**Choice of biaxial strain in the (0001) plane for a target volume per atom in BN (P6_3/mmc)**

The biaxial strain in the (0001) plane at which the volume per atom of BN (P6_3/mmc) equals 8.76 Å³, to within 0.01 Å³, is found by calculations in VASP 6.6.1 with r2SCAN+rVV10. The calculations are restricted to the settings -0.5, 0, +0.5 and +1 %.

Starting at 0 % gives 8.85 Å³. The value so far is too high. Since stretching a crystal usually gives it more volume, the next run uses -0.5 %. It gives 8.75 Å³. The deviation from the target 8.76 Å³ is within the tolerance. The search ends here.